This page records a search among 11 crystals of four elements for an effective electron mass of 0.645 mₑ (tolerance 0.020 mₑ). Calculations were done one by one with PBEsol in the unnamed plane-wave code.

For each candidate, the minimum direct gap from earlier calculations is as follows.

\begin{tabular}{lrr}
\hline
candidate & structure & minimum direct gap (eV) \\
\hline
HfSi4PbN8 & Pm & 1.05 \\
KLaHf2O6 & Amm2 & 3.68 \\
CaMgBiF & P4/nmm & 0.82 \\
Li2NbBiO6 & R-3 & 1.78 \\
ScAl2GaO6 & I-42m & 2.22 \\
ScGa2Cu3O6 & C2/m & 1.47 \\
MgCd2Se2S & Cmc2\_1 & 1.37 \\
La2LuScO6 & Pm & 3.54 \\
Ba2TiSnO6 & Amm2 & 2.69 \\
Hf2SiGeO8 & I-4m2 & 4.80 \\
AlGa2In3P6 & P31m & 0.96 \\
\hline
\end{tabular}

Among crystals of four elements, a larger minimum direct gap has mostly gone with a larger effective electron mass in earlier results, so I let that guide which candidate to try.

I started with KLaHf2O6, which gives 0.682 mₑ. To bring the value down I chose Ba2TiSnO6, with a smaller minimum direct gap (2.69 eV). It gives 0.419 mₑ. A straight line through the last two results puts the target at a minimum direct gap of about 3.54 eV. The nearest candidate left is La2LuScO6 (3.54 eV), and it gives 0.643 mₑ. That matches the target of 0.645 mₑ within the tolerance, so this crystal is the one, found after three runs.